# Finding the pressure that gives Na4TeO5 (P-1) the lattice parameter c I want

The question is at which pressure the lattice parameter c of Na4TeO5 (P-1) reaches 8.37 Å, within 0.02 Å, and PBE calculations in VASP are used to find it. The calculations can only be done at 0, 4, 8, 12 and 16 GPa, not at values in between.

A first calculation at 0 GPa comes out at 8.63 Å.

The value so far is too high, and since pressure usually shortens the lattice parameters, the next setting to try is 4 GPa, which gives 8.49 Å.

A straight line through the last two runs reaches the target at about 7.4 GPa. The nearest available setting is 8 GPa, which gives 8.37 Å.

The result is within the tolerance, which ends the search after three runs.

Putting the runs together in the order they were made gives the following table.

| pressure (GPa) | c (Å) |
|---|---|
| 0 | 8.63 |
| 4 | 8.49 |
| 8 | 8.37 |